# Finding the share of In replaced by Al that gives GaIn2Te2S2 (Pm) a target formation energy

At which share of In replaced by Al does the formation energy of GaIn2Te2S2 (Pm) come to −0.40 eV/atom, within 0.01 eV/atom? This is determined here with PBE calculations carried out in the unnamed code. For this question, the available settings are 0, 25, 50, 75 and 100 %. Runs at any setting in between cannot be made.

The first calculation, at 0 %, gives −0.33 eV/atom.

With the first run at an extreme setting and its value too high, all remaining choices lay on one side. Of these, 25 % was taken next. Its result was −0.37 eV/atom.

Drawing a straight line through the last two runs places the target near 44 %. The closest setting that can be used is 50 %, and there the result is −0.40 eV/atom.

This is within the tolerance, and the search ends here after three runs.